Here the question is at what pressure the minimum direct gap of CsSrBr3 (P1) comes to 4.502 eV within 0.020 eV, and it is answered by PBE calculations run in GPAW. Only the settings 0, 1, 2 and 4 GPa were accessible in the calculations.

A value of 4.405 eV is obtained in the first run, at 0 GPa.

Here the opening run sat at a limit of the range and came out too low. The search therefore turns to the remaining side, where 1 GPa gives 4.515 eV. This lies within the tolerance, so the search ends here.